Here the goal is a volume per atom of 23.91 Å³ for Y2GeS4 (I-4m2), within 0.02 Å³, and the setting to vary is strain along [001] under uniaxial stress. All runs use PBE in VASP 6.6.1. Settings other than 0, +0.75, +1.5 and +2.25 % could not be run, so only those values are covered.

First try: 0 %, which gives 23.78 Å³. Here the physics helps: stretching a crystal usually gives it more volume. With the current value too low, the search moves to +0.75 %, giving 23.92 Å³. With that, the target is met within tolerance and no further runs are needed. By interpolation between the runs, the setting for exactly 23.91 Å³ is near +0.696 %.